The target is an in-plane stress of -1.1 GPa for Ti3WSi4 (Pmm2), within 0.2 GPa. The setting to vary is biaxial strain in the (001) plane. Each run uses PET-MAD-S 1.6 in UPET 0.3.1. The settings at which a calculation may be performed are restricted to -1, -0.5, +0.5 and +1 %.

At +1 %, the first run yields 1.8 GPa.

So far the result was too high. It is known that more stretching needs more tensile stress. That pointed to -0.5 % as the next setting. The run gave -0.8 GPa.

The direction was right. The step was too short. So -1 % is next, and it gives -1.6 GPa.

Result: no setting fits. The neighbours -1 % and -0.5 % straddle the target of -1.1 GPa. Both miss it by more than the tolerance. The closer value is -0.8 GPa, for -0.5 %. A straight line between the two results reaches the target at about -0.69 %.